**Which biaxial strain in the (0001) plane gives Si (P6_3/mmc) the mean nearest-neighbour distance we want?**

Calculations with PW91, run in SIESTA, are used here to find the biaxial strain in the (0001) plane that brings the mean nearest-neighbour distance of Si (P6_3/mmc) to 2.403 Å within 0.001 Å. Not every setting is open to calculation. Runs can be carried out at 0, +1, +2 and +3 % only.

The search opens at +1 %, with a result of 2.396 Å. The result so far is too low, and physics points the way: stretching a crystal usually moves its atoms apart. Moving accordingly to +2 % gives 2.402 Å. That meets the target within the tolerance, so no further runs are needed.